### Setting the mean nearest-neighbour distance of Nb2B2SO7 (Cm) by varying the biaxial strain in the (010) plane

We ask at which biaxial strain in the (010) plane the mean nearest-neighbour distance of Nb2B2SO7 (Cm) reaches 1.592 Å, within 0.001 Å. We answer this with PET-OMat-S calculations in UPET. Calculations are available only at -3, -2, -1 and 0 %.

Our first run uses -1 % and returns 1.604 Å. The current result is too high. It is known that stretching a crystal usually moves its atoms apart. This points to -2 %, which yields 1.599 Å.

Fitting a straight line to the last two points gives roughly -3.4 %. The nearest setting we can use is -3 %. It returns 1.592 Å. With this result inside the tolerance, the search stops.